To find which of 11 crystals of space group P1 that contain sulfur reaches a lattice parameter b of 7.5477 Å within 0.0900 Å, we ran PBE calculations in the unnamed plane-wave code, one candidate at a time. We used the known mean atomic mass of the candidates, listed here.

| candidate | mean atomic mass (u) |
|---|---|
| Si2Sn2Se7S | 73 |
| Li4Ge2Se5S | 50 |
| Sn4S3O5 | 54 |
| Si3SnSe7S | 66 |
| ZnCd8Hg3Se10S2 | 101 |
| AlGaIn2Se4S2 | 71 |
| Sn4S7O | 60 |
| AlGaIn2SeS5 | 57 |
| SiSn3Se7S | 81 |
| Ga2TeS2 | 66 |
| Zn3Cd8HgSe10S2 | 90 |

Among crystals of space group P1 that contain sulfur, a higher mean atomic mass had mostly gone with a larger lattice parameter b in earlier results, and we chose candidates accordingly.

First calculated was SiSn3Se7S, with a lattice parameter b of 6.6514 Å. The result fell short of the target, so we went to ZnCd8Hg3Se10S2, whose mean atomic mass of 101 u is higher. It gave 8.6663 Å. Following a straight line through the last two points, we aimed for a mean atomic mass of about 90 u. The nearest remaining crystal, Zn3Cd8HgSe10S2 at 90 u, gave 8.5259 Å. The search was closed after three runs without finding a suitable crystal. To reach 7.5477 Å, the mean atomic mass would have had to lie between 81 u and 90 u, going by the rule and the results obtained. The untried candidates all fell outside this range. The closest value recorded was 6.6514 Å, for SiSn3Se7S.